This section determines the biaxial strain in the (0001) plane at which ZrHfTiN3 (P3m1) has a volume per atom of 10.85 Å³, to within 0.02 Å³, using r2SCAN calculations in VASP 6.6.1. Only a fixed set of settings could be run, namely -1.6, -0.8, 0, +0.8 and +1.6 %.

The first run, at 0 %, gave 11.08 Å³. The last result was too high, and because stretching a crystal usually gives it more volume, the following run used -0.8 %. It returned 10.97 Å³. A linear estimate from the last two results puts the target near -1.67 %. I used the closest available setting, -1.6 %, which gave 10.85 Å³. This falls within the tolerance, and the search was complete.